The task is to identify which of 9 crystals of space group R-3 that contain chlorine has a lattice parameter a of 5.9382 Å, within 0.0050 Å. The lattice parameter a is calculated with rev-vdW-DF2 in VASP 6.6.1, one candidate at a time.

The candidates are listed below together with their mean atomic mass, which is known beforehand.

\begin{tabular}{lr}
\hline
candidate & mean atomic mass (u) \\
\hline
ReCl6 & 56.99 \\
MnCl3 & 40.32 \\
FeCl3 & 40.55 \\
VCl3 & 39.32 \\
CrCl3 & 39.59 \\
TiCl3 & 38.55 \\
NiCl2O8 & 23.42 \\
HfCl3 & 71.21 \\
Ag2ReCl6 & 68.29 \\
\hline
\end{tabular}

Since earlier results for crystals of space group R-3 that contain chlorine show a larger lattice parameter a mostly where the mean atomic mass is higher, the candidates are chosen with this in view. The first candidate is Ag2ReCl6, with a calculated lattice parameter a of 6.5092 Å. This is too high, so a crystal with a lower mean atomic mass is taken next. The choice is ReCl6, with a mean atomic mass of 56.99 u, and it gives 5.9359 Å. Accordingly, this is the crystal sought, and the search is concluded.